# Locating the number of layers at which CdI2 (P3m1) reaches a target electron affinity

CdI2 (P3m1): the number of layers is sought at which the electron affinity equals 3.736 eV within 0.005 eV. Runs use r2SCAN+D3(BJ) in VASP. Runs are available only at 1, 2, 3 and 4 layers.

The first run, at 3 layers, gives 3.830 eV.

Above target, direction not yet known. A second run at 4 layers yields 3.831 eV.

Moving the other way, to 2 layers, gives 3.826 eV.

Right direction, too short a step. The next run, at 1 layer, gives 3.736 eV.

The target was 3.736 eV. This result is within tolerance, and the search stops here.